Target: a lattice parameter c of 9.09 Å for Ta3SbO10 (P4mm), within 0.03 Å. The setting varied is pressure, and each run uses PBE in SIESTA 5.4.2. No settings other than 0, 3, 6 and 9 GPa are available for calculation.

At 0 GPa, the first result is 9.45 Å.

The value so far is too high. Since pressure usually shortens the lattice parameters, the next setting is 3 GPa, which gives 9.27 Å.

Drawing a straight line through the last two results gives about 6.0 GPa, so the next run is at 6 GPa, the nearest setting. It gives 9.08 Å.

That meets the target of 9.09 Å within the tolerance, and the search stops after three runs.